Among 11 crystals of space group I-42m, the target is a formation energy of -3.4391 eV/atom to within 0.1000 eV/atom. Calculations use PBEsol in SIESTA 5.4.2 and treat one candidate at a time.

Earlier calculations already provide the mean nearest-neighbour distance for each candidate. These values are:

| candidate | mean nearest-neighbour distance (Å) |
|---|---|
| CdAu2SnTe4 | 2.7433 |
| In2CdGeAs4 | 2.5401 |
| In2CdGeP4 | 2.4341 |
| CdCu2GeTe4 | 2.6173 |
| CoCu2GeTe4 | 2.5264 |
| Al4GeSb2Se | 2.5387 |
| CaLi2SiO4 | 1.8233 |
| Zr2HfNbO8 | 2.0497 |
| In2CdGeSb4 | 2.7368 |
| In2CdGeBi4 | 2.8291 |
| KLaHf2O6 | 2.1782 |

Within crystals of space group I-42m, earlier results link a larger mean nearest-neighbour distance to a higher formation energy in most cases. Candidates are chosen with this in mind.

First, In2CdGeAs4 is calculated. Its formation energy is -0.1280 eV/atom.

Since the value is above the target, the next candidate has a smaller mean nearest-neighbour distance: Zr2HfNbO8 at 2.0497 Å, giving -3.3414 eV/atom.

This crystal meets the target of -3.4391 eV/atom, and the search stops here.